Search over share of Sc replaced by Y for a target mean nearest-neighbour distance in Sc3AlInN5 (Imm2)

Which share of Sc replaced by Y gives Sc3AlInN5 (Imm2) a mean nearest-neighbour distance of 2.2468 Å, within 0.0050 Å? Runs with r2SCAN in VASP 6.6.1 are used to find it. Runs are available only at 0, 33.3, 66.7 and 100 %.

The search starts at 33.3 %. The result is 2.2035 Å. The value falls short of the target. With only one run the direction is unclear. At 66.7 %, the second run gives 2.2469 Å.

This is within the tolerance of the target, so the search stops. Between the runs, interpolation gives about 66.6 % for exactly 2.2468 Å.